How I found the pressure for a chosen mean nearest-neighbour distance in W (bcc)

At what pressure does W (bcc) reach a mean nearest-neighbour distance of 2.7500 Å, within 0.0010 Å? I worked it out with spline MEAM calculations in LAMMPS. Keep in mind that I can only compute at 0, 2, 4 and 8 GPa.

I started at 0 GPa and got 2.7610 Å.

At this point the value is too high. Since pressure usually brings the atoms closer together, I moved to 2 GPa, which gave 2.7553 Å.

From a linear estimate on the last two runs, the target should be at about 3.9 GPa. I went with 4 GPa, the nearest option, and it gives 2.7496 Å.

That meets the target within the tolerance, after three runs.

For reference, this is the full list of runs, in the order they were done.

| pressure (GPa) | mean nearest-neighbour distance (Å) |
|---|---|
| 0 | 2.7610 |
| 2 | 2.7553 |
| 4 | 2.7496 |